## Target maximum atomic spin moment in crystals that contain iron

We search 9 crystals that contain iron for a maximum atomic spin moment of 2.826 μB, within 0.060 μB. One candidate is calculated at a time, with LDA in the unnamed code. The structures used here come from an earlier relaxation with PBEsol. Earlier calculations provide the density of states near the Fermi level for all candidates, as listed here.

```
candidate,DOS within 0.2 eV of the Fermi level (states/eV per atom)
Fe2Co3Ag3 (P4mm),0.789
Fe2Co3Au3 (P4mm),0.801
Fe3CoNi3 (Imm2),1.172
FeRuBi2O6 (P4/mmm),0.521
FeGe (P2_13),0.950
FeSn (P2_13),1.107
Fe3CoPd3 (I4mm),0.858
Fe2Co3Ni3 (P4mm),0.867
FePb (P2_13),1.300
```

For crystals that contain iron, earlier results link the two properties. Those with a higher density of states near the Fermi level mostly have a smaller maximum atomic spin moment. The next candidate is chosen on this basis. First candidate: FeSn. Result: 1.278 μB. This is too low. So a crystal with a lower density of states near the Fermi level is next: FeRuBi2O6, with 0.521 states/eV per atom. It gives 3.020 μB. Too high. We pick a candidate with a higher density of states near the Fermi level, Fe2Co3Ag3 (0.789 states/eV per atom). The result is 2.786 μB. The search is complete. This is the crystal it was looking for.